This section describes a search: at which pressure does the lattice parameter c of CsNaPb2Br6 (P4/mmm) come to 11.560 Å, within 0.020 Å? The calculations were done with PBEsol, using GPAW 26.7.0. We can run the calculation at 0, 1, 2 and 3 GPa, and at no other setting.

The first run, at 0 GPa, gives 11.721 Å. The result so far is too high, and pressure usually shortens the lattice parameters. On that basis the search continues with 2 GPa, which returns 11.444 Å. From the last two runs, a linear estimate gives about 1.2 GPa. At 1 GPa, the nearest available setting, the result is 11.565 Å. That is close enough to the target of 11.560 Å, and the search stops after three runs.